We searched among 10 crystals that contain cadmium for one with a band gap on the k-point mesh of 1.3 eV, within 0.1 eV, calculating the band gap on the k-point mesh of one candidate at a time with PBE+U in VASP 6.6.1. Zero stands for any gap under 0.1 eV.

The table below lists the formation energy of each candidate, taken from earlier calculations.

```
candidate    structure  formation energy (eV/atom)
NaCdNi2F7         Imma                       -2.52
MnCdCoO4          Pmmn                       -1.54
Zn3Cr4CdO12       Im-3                       -1.78
V4CdO8            C2/m                       -2.27
VCdF5             Cmcm                       -2.90
VCdGeO5           C2/c                       -2.09
Ba3V2CdO9        P-3m1                       -2.68
Li2CrCdF7         Ima2                       -2.90
BaV2Cd2O8          R-3                       -2.33
LaCr3CdO7         Cmm2                       -2.17
```

Earlier data on crystals that contain cadmium showed a higher formation energy mostly paired with a smaller band gap on the k-point mesh. The next candidate was chosen with this in mind.

The search started with MnCdCoO4. Its band gap on the k-point mesh was 0.0 eV. Since the value was below the target, the search moved to a lower formation energy with VCdGeO5, at -2.09 eV/atom, which gave 1.3 eV. With the value inside the tolerance around the target of 1.3 eV, this crystal was the answer, found after two runs.